Which of 14 crystals that contain chlorine has a band gap of 2.9 eV, within 0.2 eV? To find out, the band gap is calculated with revTPSS in VASP, one candidate at a time. The crystal structures used here had previously been brought to equilibrium with PBE. The following table gives the known mean atomic mass for every candidate.

| candidate | structure | mean atomic mass (u) |
|---|---|---|
| BaHfCCl | R3m | 90.8 |
| Ca2ClF3 | R3m | 28.8 |
| LiAgBrCl | P4/mmm | 57.5 |
| BaSrCl2F2 | Imma | 55.6 |
| NaBiCl2F2 | P4mm | 56.8 |
| BaHfNCl | R3m | 91.3 |
| Li2Au3Cl6 | C2/m | 74.3 |
| CsLaCl4 | R-3m | 68.9 |
| BaHfSiCl | R3m | 94.8 |
| RbLaCl4 | R-3m | 61.0 |
| GePbCl4 | Pmn2_1 | 70.3 |
| Cs2HgPdCl6 | I4/mmm | 78.6 |
| BaHfGeCl | R3m | 106.0 |
| KLaCl4 | R-3m | 53.3 |

For crystals that contain chlorine, previous calculations show that those with a higher mean atomic mass usually have a smaller band gap, and the search makes use of this trend. To start with, BaHfSiCl is calculated and gives 0.0 eV. The result falls short, which calls for a crystal with a lower mean atomic mass. The choice falls on CsLaCl4, at 68.9 u, and the calculation gives 4.4 eV. A linear estimate places the target at a mean atomic mass of around 77.7 u, so the next candidate is Cs2HgPdCl6, whose mean atomic mass is 78.6 u. It gives 1.4 eV. On a linear estimate from the last two results, the target lies at a mean atomic mass near 73.8 u. Li2Au3Cl6, with 74.3 u, is the closest of the remaining crystals and gives 0.0 eV. The result for Li2Au3Cl6 does not follow the rule of thumb and ends up further from the target. Clearly the mean atomic mass is not everything, and the search proceeds. Since the value is below the target, the search moves to a crystal with a lower mean atomic mass, namely GePbCl4 (70.3 u), which gives 3.0 eV. With that, the target of 2.9 eV is met within the tolerance, and the search has found its crystal after five runs.